# A target minimum direct gap among crystals of space group P-1 that contain oxygen

The target is a minimum direct gap of 4.166 eV with a tolerance of 0.100 eV, among 11 crystals of space group P-1 that contain oxygen. Calculations use mBJ in VASP, one candidate at a time. All structures were taken from an earlier relaxation with PBE. The mean atomic mass of each candidate is already known:

| candidate | mean atomic mass (u) |
|---|---|
| Pb2B2O5 | 57.3 |
| Y5Al3O12 | 35.9 |
| NaZnP2HO7 | 21.9 |
| Hg2B2O5 | 55.9 |
| MnAlO3 | 26.0 |
| TaBi3O7 | 83.6 |
| Bi3SbO7 | 78.2 |
| Bi3PO7 | 70.0 |
| Cd2B2O5 | 36.3 |
| ZnAgP2HO7 | 29.0 |
| Bi3AsO7 | 74.0 |

In earlier results on crystals of space group P-1 that contain oxygen, the minimum direct gap was mostly smaller for those with a higher mean atomic mass. This trend guides the choice. Y5Al3O12 is calculated first and gives 6.346 eV. The value is too high. Moving to a higher mean atomic mass, we take Bi3PO7, whose mean atomic mass is 70.0 u, and obtain 3.194 eV. Drawing a straight line through the last two points gives a mean atomic mass of about 59.5 u for the target. Pb2B2O5, with 57.3 u, is the nearest remaining candidate and gives 4.145 eV. With this result, the crystal fits the target of 4.166 eV, and no further candidates are needed. The search took three runs.